Which of 8 crystals that contain strontium has an effective electron mass of 0.660 mₑ, within 0.010 mₑ? To find out, we run SCAN calculations in GPAW, one candidate per run. These calculations start from structures relaxed earlier with another method, namely PBE. So we start from what earlier calculations give for the band gap of each candidate:

```
candidate                  band gap (eV)
SrZrO3 (cubic perovskite)           3.89
SrMg2As2 (P-3m1)                    1.75
SrMg2Bi2 (P-3m1)                    0.67
SrMg2Sb2 (P-3m1)                    1.33
SrHfO3 (cubic perovskite)           4.25
SrMg2P2 (P-3m1)                     1.85
SrAgAsS3 (Cc)                       2.25
Sr2ZrTiO6 (Fm-3m)                   2.89
```

Going by earlier results for crystals that contain strontium, those whose band gap is larger mostly have an effective electron mass that is larger. That steers the next pick.

1. First up is SrMg2Sb2, at 0.312 mₑ.
2. Below the target. Next is Sr2ZrTiO6, whose band gap is larger at 2.89 eV, giving 0.664 mₑ.

Here we have it: this crystal is the one we wanted.